This protocol describes a search for the strain along [110] under uniaxial stress at which the transverse strain of Al3InAs4 (P-43m) equals 0.26 % within 0.03 %. All runs use PBE in VASP. For this question, only the settings -1, -0.5, +0.5 and +1 % are open to us in the runs.

The starting point is +1 %, with a result of −0.25 %. Known from physics: a crystal that is stretched in one direction usually shrinks across it. With the current value too low, the search moves to +0.5 % and obtains −0.12 %. A straight line through the two latest points gives about −0.96 %. We run the nearest available setting, −1 %, and get 0.25 %. This lies within the tolerance around the target of 0.26 %, so the search ends after three runs.

For reference, all runs are collected in the following table in the order they were carried out.

```
strain (%)  transverse strain (%)
1                           −0.25
0.5                         −0.12
−1                           0.25
```